Among 9 point defects in crystals that contain indium, we search for a maximum gap near the Fermi level of 1.64 eV, with a tolerance of 0.04 eV. The maximum gap near the Fermi level is calculated for one candidate after another, with PBE in SIESTA. For each candidate, the change in volume per atom is already known from earlier calculations. The table shows these values.

```
candidate,crystal structure,defect,change in volume (%)
InHF2,P4/mmm,"Sn-doped, cell of 32 atoms",1.6
ZnIn2O4,spinel,12.5% Ge,-1.1
ScGa2InO6,R3,25% Sn,4.6
In2O3,R-3c,12.5% Si,-4.1
ScInSi2O7,C2,"N-doped, cell of 33 atoms",0.7
Sc4AlInN6,Cm,12.5% Cd,1.6
AlInP2,P3m1,16.7% Zn,-0.2
InGaZnO4,R3m,"F-doped, cell of 28 atoms",2.3
Sc2InN3,P-3m1,"O-doped, cell of 24 atoms",0.0
```

I used a trend from earlier results for point defects in crystals that contain indium. In these, a larger change in volume per atom mostly comes with a larger maximum gap near the Fermi level.

The search begins with ZnIn2O4 with 12.5% Ge. Its maximum gap near the Fermi level is 0.90 eV.

Since the result is too low, we look for a larger change in volume per atom. F-doped InGaZnO4 has 2.3 %. Its result is 0.98 eV.

The result is below the target. The next candidate should have a larger change in volume per atom. We choose ScGa2InO6 with 25% Sn, at 4.6 %. It gives 1.66 eV.

This is within the tolerance. So this crystal is the one, found after three runs.